For K2Sn2O3 (I2_13), the biaxial strain in the (111) plane that gives a minimum direct gap of 1.080 eV within 0.005 eV is determined with PBEsol, using VASP. Runs are possible only at the following settings: -0.8, 0, +0.8 and +1.6 %.

At 0 %, a value of 1.115 eV is obtained in the first run. A second run at +0.8 % is needed, because the first value is too high and one run gives no direction. It yields 1.146 eV. The last two runs, joined by a straight line, point to about -0.90 %. The nearest setting that can be used is -0.8 %, where 1.077 eV is found. With this, 1.080 eV is reached within the tolerance, and no further setting is tried.